**Finding the biaxial strain in the (10-10) plane at which MgCd2S3 (P6_3mc) reaches a target density**

Calculations with r2SCAN in VASP 6.6.1 are used to determine the biaxial strain in the (10-10) plane at which the density of MgCd2S3 (P6_3mc) equals 3.83 g/cm³, within a tolerance of 0.01 g/cm³. The setup permits calculations at -2, -1, 0, +1 and +2 %, and no other values can be chosen.

The first run, at 0 %, gives 3.90 g/cm³. The value obtained so far is too high. Since stretching a crystal usually lowers its density, the next run uses +1 %, which gives 3.87 g/cm³. From the last two runs, a linear estimate gives about +2.3 %. The next run is made at +2 %, the setting closest to it, with the result 3.83 g/cm³. This agrees with the target of 3.83 g/cm³ within the tolerance, which concludes the search after three runs.